Which of 14 films with (11-20) faces has a surface energy of 0.9 J/m², within 0.1 J/m²? I calculate the surface energy with PET-OMat-S in UPET 0.3.1, one candidate at a time.

For each candidate, the mean nearest-neighbour distance is known from earlier work, and I collect the values in the following table.

| candidate | crystal structure | film | mean nearest-neighbour distance (Å) |
|---|---|---|---|
| GaInSbAs(11-20) | R3m | 4.3 Å | 2.5568 |
| Ga5As3P2(11-20) | R3m | 4.0 Å | 2.3675 |
| BaHfCCl(11-20) | R3m | 5.4 Å | 2.3678 |
| NaCrSe2(11-20) | R-3m | 5.6 Å | 2.5896 |
| Y(11-20) | hcp | 9.0 Å | 3.4613 |
| ZnCdTeSe(11-20) | R3m | 6.4 Å | 2.5395 |
| CrN(11-20) | WC type | 5.3 Å | 1.9311 |
| NaGeN(11-20) | P6_3mc | 4.7 Å | 2.0262 |
| AuSnBi(11-20) | P3m1 | 4.2 Å | 2.8009 |
| CoPdO2(11-20) | R-3m | 5.7 Å | 1.9153 |
| Pb5TeS4(11-20) | R-3m | 4.3 Å | 2.7646 |
| GaIn2N3(11-20) | P3m1 | 5.1 Å | 2.0025 |
| SnC(11-20) | P3m1 | 5.3 Å | 1.8966 |
| TiSiC2(11-20) | P3m1 | 6.5 Å | 1.8719 |

For films with (11-20) faces, a larger mean nearest-neighbour distance has mostly gone with a lower surface energy in earlier results, and this guides my choice.

I begin the search with NaCrSe2(11-20) and obtain 0.6 J/m². Too low. The next candidate should have a smaller mean nearest-neighbour distance, so I pick BaHfCCl(11-20) (2.3678 Å), which gives 0.5 J/m². The rule of thumb fails for BaHfCCl(11-20), whose result moved away from the target. Clearly mean nearest-neighbour distance does not decide everything. I continue. I need a higher value, so I go to a crystal with a smaller mean nearest-neighbour distance. For NaGeN(11-20), with 2.0262 Å, I get 0.7 J/m². The result is below the target. I therefore choose SnC(11-20), with a smaller mean nearest-neighbour distance of 1.8966 Å, and get 0.9 J/m². That fits 0.9 J/m² within the tolerance, and the search ends after four runs.